Calculations at the PET-MAD-S 1.6 level in UPET are used here to find at which pressure the lattice parameter a of Ca2GeO4 (I4/mmm) equals 3.745 Å, within 0.006 Å. We can run the calculations at 0, 5, 10 and 15 GPa, and at no other settings.

Starting at 5 GPa, the calculation gives 3.701 Å.

The value so far is too low. Because pressure usually shortens the lattice parameters, the next run uses 0 GPa, which gives 3.745 Å.

That is close enough to 3.745 Å, and the search stops after two runs.